The question is at which biaxial strain in the (001) plane the volume per atom of Cr2CdS4 (spinel) reaches 19.921 Å³, within 0.020 Å³. I approached it with PET-OMat-S calculations in UPET. It should be said that the calculations are restricted to 0, +0.75, +1.5 and +2.25 %.

At +0.75 %, the calculation gives 19.705 Å³.

Because stretching a crystal usually gives it more volume, and the current value is too low, the appropriate next step is +1.5 %. The run there gives 19.823 Å³.

Linearly, the target would be reached at about +2.12 %. The nearest setting available is +2.25 %, and it yields 19.921 Å³.

This agrees with 19.921 Å³ within the tolerance, so no further runs are needed.

For reference, the table below lists all runs described above, in the order in which they were made.

```
strain (%),volume per atom (Å³)
0.75,19.705
1.5,19.823
2.25,19.921
```